In this exercise we ask at which strain along [11-20] under uniaxial stress the phonon-limited hole mobility at 300 K across the stress of AlB2N3 (P3m1) reaches 27.12 cm²/(V s), within 0.90 cm²/(V s). We answer it with r2SCAN calculations in VASP 6.6.1. For the mobility, the bands were fitted to HSE06 in VASP, and the electron–phonon couplings come from a GGA in Quantum ESPRESSO. Only the settings -0.5, 0, +0.5 and +1 % are open to us, so we work with these.

As a starting point we take 0 %, which gives 32.84 cm²/(V s). The value is above the target, but a single run does not show the direction. A second run at +1 % gives 44.51 cm²/(V s). From the last two results, a straight line suggests about -0.49 %. So we try -0.5 %, the nearest available setting. The result is 26.92 cm²/(V s). That meets the target: at -0.5 %, the value is 26.92 cm²/(V s), which is close enough to 27.12 cm²/(V s). The search took three runs.